Setting uniaxial strain along z to reach a chosen shortest interatomic distance in Ti (hcp)

This brief records a search for the uniaxial strain along z that brings the shortest interatomic distance of Ti (hcp) to 2.920 Å, to within 0.004 Å, using PBE as implemented in the unnamed plane-wave code. Calculations are available only at the following settings: -3, -2.5, -2, -1.5, -1, -0.5, 0, +0.5, +1, +1.5, +2, +2.5 and +3 %.

Starting at 0 %, the value obtained is 2.880 Å. At this stage the result is too low. It is known that stretching a crystal usually moves its atoms apart. The search therefore moves to +3 %, where the value is 2.937 Å. On a linear estimate from the last two runs, about +2.11 % is required. The run at +2 %, closest to this, gives 2.918 Å. With this result inside the tolerance, the search stops.